Screening crystals that contain magnesium for a chosen Young's modulus

Which of 8 crystals that contain magnesium has a Young's modulus of 104 GPa, within 7 GPa? The search answers this by calculating one candidate at a time with MACE-MPA-0 in MACE. For each candidate, the formation energy is already known from previous calculations. The table collects these values.

| candidate | structure | formation energy (eV/atom) |
|---|---|---|
| MgZnHg2Te4 | Pmm2 | −0.427 |
| Mg2BiSb3O12 | Cmm2 | −1.803 |
| Mg12In2CdAg | I4/mmm | −0.077 |
| MgFeTe2 | P-4m2 | −0.273 |
| Y2Mg3P4 | P-43m | −0.706 |
| MgZn8CuO10 | C222 | −1.574 |
| Mg6ZnS7 | I-4m2 | −1.330 |
| Mg4TiSiO8 | F-43m | −2.949 |

Within crystals that contain magnesium, the Young's modulus is mostly lower where the formation energy is higher. This rule from earlier results directs the search.

Y2Mg3P4 is calculated first. It gives 42 GPa.

This result is too low. A crystal with a lower formation energy is therefore next. This is MgZn8CuO10, with a formation energy of −1.574 eV/atom. It gives 100 GPa.

The tolerance is met. The search ends after two runs.